Runs with PBEsol in GPAW search for the biaxial strain in the (010) plane that brings the minimum direct gap of Na6LiAgS4 (C2/m) to 2.501 eV, within 0.010 eV. The available settings are -2, -1, 0, +1 and +2 %, and nothing in between can be run.

The first run, at -1 %, gives 2.630 eV. Above target. A second run at 0 % is needed to see the direction, and it gives 2.568 eV. From the last two runs, a linear estimate gives roughly +1.1 %. +1 % is the nearest setting on offer, and it yields 2.506 eV. Close enough to 2.501 eV. The search stops after three runs.

For reference, the runs in the order they were carried out:

| strain (%) | minimum direct gap (eV) |
|---|---|
| -1 | 2.630 |
| 0 | 2.568 |
| 1 | 2.506 |